Which share of Hf replaced by Zr gives HfO2 (P4_2/nmc) a volume per atom of 11.63 Å³, within 0.02 Å³? To find out, we calculate the volume per atom with SevenNet-0 in SevenNet at several settings. We can carry out runs at 0, 25, 50 and 75 % and at no other settings.

The first run, at 50 %, gives 11.52 Å³. This is too low, and a single run does not tell us which way to go. A second run at 0 % gives 11.28 Å³. By a straight-line estimate from the two latest runs, we need about 73 %. The closest setting is 75 %, which gives 11.63 Å³. We have our answer: 75 %, giving 11.63 Å³. It took three runs to get there.